We look for the pressure at which the mean nearest-neighbour distance of BaZrO3 (cubic perovskite) reaches 2.239 Å within 0.002 Å, and answer this with rigid-ion Morse calculations in LAMMPS. Calculations are possible at 0, 3, 6 and 9 GPa and at no intermediate or further settings.

The first run, at 0 GPa, gives 2.272 Å. The current result is too high. It is known that pressure usually brings the atoms closer together. The search accordingly steps to 6 GPa, where the value becomes 2.249 Å. From a linear estimate through the last two runs, the target lies at about 8.6 GPa. The closest setting we can use is 9 GPa, which gives 2.239 Å. This lies within the tolerance of the target, so the search ends.